We look for a crystal with a minimum direct gap of 1.316 eV within 0.100 eV among 15 crystals that contain oxygen. Each candidate gets its own TPSS calculation in VASP. The calculations start from structures already relaxed with PBEsol. For each candidate, the mean atomic mass is already known:

```
candidate,structure,mean atomic mass (u)
MgPbO2,Amm2,65.88
GeTeO4,Cmmm,44.04
CaTi4P6O24,R-3,22.90
Li6SbAsO8,P2,22.89
MgTiO3,R-3,24.03
LaP3O8,Cm,29.99
ZrHfTi2O8,C2/m,41.12
K2TaNbO6,R3m,44.80
AlCoO3,R-3,26.78
Mg2SiO4,Pnma,20.10
ScHO2,Pmn2_1,19.49
Li3BiO4,Pmn2_1,36.72
Sc2CdO4,spinel,38.05
TiO2,Pbca,26.62
ZrSiO4,P2_1,30.55
```

To choose candidates, we use a trend from earlier results: among crystals that contain oxygen, a higher mean atomic mass mostly comes with a smaller minimum direct gap. We start with TiO2, which gives 2.452 eV. The value lies above the target, so the next candidate has a higher mean atomic mass: Sc2CdO4 at 38.05 u, giving 2.995 eV. This result for Sc2CdO4 departs from the target despite its mean atomic mass, so the rule of thumb has limits. The search goes on. We need a higher mean atomic mass and take MgPbO2, with 65.88 u. It returns 1.254 eV. This meets the target 1.316 eV, so this crystal is the one we look for. The search ends after three runs.